For Ge7C (C2/m), I searched for the biaxial strain in the (001) plane that gives a mean nearest-neighbour distance of 2.1911 Å within 0.0010 Å, using LDA in SIESTA. Only 0, +0.75, +1.5 and +2.25 % can be run, and nothing in between.

I began at 0 % and got 2.1722 Å.

The last value is too low, and stretching a crystal usually moves its atoms apart. The next setting is therefore +1.5 %, with a result of 2.1851 Å.

Fitting a line through the last two results puts the target near +2.20 %. I ran the nearest setting, +2.25 %: 2.1914 Å.

This meets the target within the tolerance. Total: three runs.